Among 16 crystals of space group P-62m, we searched for one with a density of 6.2 g/cm³ to within 0.4 g/cm³. Each candidate was calculated in turn with r2SCAN as implemented in VASP 6.6.1.

Each candidate is listed below with its known mean atomic mass.

| candidate | mean atomic mass (u) |
|---|---|
| Ti5Nb | 55.37 |
| Ti5V | 48.38 |
| NiPdSi | 64.40 |
| Sr2H3NO6 | 24.02 |
| Na5Mg | 23.21 |
| Y3CCl5 | 50.66 |
| NaMg5 | 24.09 |
| K3Ta3B2O12 | 43.69 |
| ZrReSi | 101.84 |
| YAgSi | 74.95 |
| ZrZnSi | 61.56 |
| Cu2Ge | 66.57 |
| NaO | 19.49 |
| V3Ag2TeS6 | 57.38 |
| Ca3Ag3As2P | 69.41 |
| Zr3Ta3NiGe2 | 113.39 |

Earlier results for crystals of space group P-62m show that those with a higher mean atomic mass mostly have a higher density. This trend guides the choice of candidates.

For the first candidate, NaMg5, the density came out as 1.7 g/cm³.

The last result fell short of the target. We therefore moved to a higher mean atomic mass and calculated Cu2Ge (66.57 u), obtaining 8.0 g/cm³.

The last two results define a straight line that reaches the target at a mean atomic mass of about 54.43 u. The nearest remaining candidate, Ti5Nb with 55.37 u, gave 5.2 g/cm³.

A linear estimate from the last two results places the target near a mean atomic mass of 59.37 u. The closest remaining candidate is V3Ag2TeS6 (57.38 u), which gave 5.4 g/cm³.

To raise the result, the next candidate needed a higher mean atomic mass. NiPdSi, with 64.40 u, gave 8.6 g/cm³.

A straight line through the last two results puts the target at a mean atomic mass of about 59.14 u. Of the remaining candidates, ZrZnSi comes nearest, at 61.56 u, and it gave 6.2 g/cm³.

It is therefore the crystal that was looked for. The search required six runs.